We want to find, among 10 crystals of space group P-62m that contain oxygen, a crystal whose mean nearest-neighbour distance is 2.08 Å, allowing 0.03 Å. The mean nearest-neighbour distance is calculated for one candidate after another with r2SCAN in the unnamed plane-wave code. The table below lists the known mean atomic mass of each candidate.

| candidate | mean atomic mass (u) |
|---|---|
| TiO | 31.9 |
| ZrO | 53.6 |
| Ba2H3NO6 | 32.3 |
| Ca2AsH3O6 | 21.2 |
| NaO | 19.5 |
| VO | 33.5 |
| Sr2H3NO6 | 24.0 |
| BaSr5O6 | 56.0 |
| ZrTi5O6 | 35.5 |
| Ca2PH3O6 | 17.5 |

In earlier results for crystals of space group P-62m that contain oxygen, the mean atomic mass and the mean nearest-neighbour distance mostly rise together: a higher mean atomic mass tends to come with a larger mean nearest-neighbour distance. This informs which candidate we take.

First we calculate NaO and obtain 1.93 Å. Too low. The next candidate, Ca2AsH3O6, has a higher mean atomic mass of 21.2 u and gives 1.44 Å. Ca2AsH3O6 did not behave as the rule of thumb predicts, since its result moved away from the target. So the mean atomic mass is not everything, and we continue. Since the value is too low, we pick a candidate with a higher mean atomic mass. That is ZrTi5O6, at 35.5 u, which yields 2.06 Å. This crystal satisfies the requirement, and we can stop after three runs.